Selecting a crystal with a prescribed maximum zone-centre phonon frequency without LO shift from crystals that contain chlorine

Which of 10 crystals that contain chlorine has a maximum zone-centre phonon frequency without LO shift of 1357 cm⁻¹, within 30 cm⁻¹? The maximum zone-centre phonon frequency without LO shift is calculated with vdW-DF-cx in SIESTA for one candidate at a time.

The following table reports the mean nearest-neighbour distance of each candidate from earlier calculations.

\begin{tabular}{lrr}
\hline
candidate & structure & mean nearest-neighbour distance (Å) \\
\hline
Cd2I3Cl & R-3m & 2.874 \\
Ag3SCl & R3 & 2.539 \\
AlInPCl & R3m & 2.602 \\
Zn2NCl & P3m1 & 2.053 \\
Cu4BN2Cl & P4/mmm & 1.881 \\
Sc2Br3Cl3 & R3 & 2.540 \\
KAlNCl & R3m & 2.176 \\
KHgCl3 & cubic perovskite & 2.817 \\
Cs3BrCl2 & Immm & 3.476 \\
K5ICl4 & R-3m & 3.204 \\
\hline
\end{tabular}

Among crystals that contain chlorine, a larger mean nearest-neighbour distance mostly goes with a smaller value of maximum zone-centre phonon frequency without LO shift, according to earlier results. The search makes use of this.

Starting with Sc2Br3Cl3, the maximum zone-centre phonon frequency without LO shift is found to be 334 cm⁻¹. Too low a value calls for a smaller mean nearest-neighbour distance, so Cu4BN2Cl (1.881 Å) follows. It gives 1341 cm⁻¹. This is the crystal that was looked for, and the search ends.